At which biaxial strain in the (0001) plane does the density of SiC (P6_3mc) reach 3.394 g/cm³, within 0.008 g/cm³? Answered by Tersoff calculations in LAMMPS 22 Jul 2025. Runs are possible only at -1, 0, +1 and +2 %.

The first setting, +2 %, gives 3.288 g/cm³. Value too low. Because stretching a crystal usually lowers its density, the search moves to +1 %. Result: 3.342 g/cm³. By a linear estimate the target lies at about 0.0 %. Next run at 0 %, the nearest setting: 3.398 g/cm³. This lies within tolerance. No further runs are needed.

All runs above are tabulated here in order of execution.

| strain (%) | density (g/cm³) |
|---|---|
| 2 | 3.288 |
| 1 | 3.342 |
| 0 | 3.398 |